## The isotopically pure lattice thermal conductivity at 300 K of ZnS (P6_3mc) as a function of biaxial strain in the (0001) plane

At which biaxial strain in the (0001) plane does the isotopically pure lattice thermal conductivity at 300 K of ZnS (P6_3mc) reach 18.52 W/(m K), within 0.80 W/(m K)? We answered this with calculations using PET-OMat-S in UPET. The available runs are restricted to 0, +1.2, +2.4 and +3.6 %, and intermediate settings were not computed.

A first calculation at 0 % yields 29.11 W/(m K).

With the first run at an extreme setting giving too high a value, there was only one way to go, and +2.4 % was run next, giving 18.51 W/(m K).

With this the target of 18.52 W/(m K) is met within the tolerance, and the search is complete.